Which of 14 crystals of space group Amm2 has an effective electron mass of 1.435 mₑ, within 0.040 mₑ? We calculate the effective electron mass for one candidate at a time, using PBE in SIESTA. The structures used here come from an earlier relaxation with PBEsol. Below is the minimum direct gap of each candidate. These numbers are from earlier calculations.

```
candidate  minimum direct gap (eV)
K2TiMoO6                      1.35
ZrGe2SnO6                     1.61
ZrSnPb2O6                     2.31
ZnBe3O4                       3.74
BaHf2PbO6                     3.93
Ba2TiPbO6                     1.14
Zr3SiO8                       3.48
BaZr2PbO6                     3.77
Ga3AlN4                       2.39
ZrHfSi2O8                     3.03
NaLiB2Br8                     4.66
Zr3GeO8                       2.63
ZrHfGe2O8                     1.04
BaCaZr2O6                     3.69
```

Among crystals of space group Amm2, a larger minimum direct gap mostly goes with a larger effective electron mass. This is known from earlier results. It guided my choice.

First we calculate ZrGe2SnO6. It gives 0.435 mₑ.

The result is below the target. The next candidate should have a larger minimum direct gap. We choose NaLiB2Br8, at 4.66 eV. It gives 1.411 mₑ.

This result is within the tolerance, so the search is over. This is the crystal we wanted.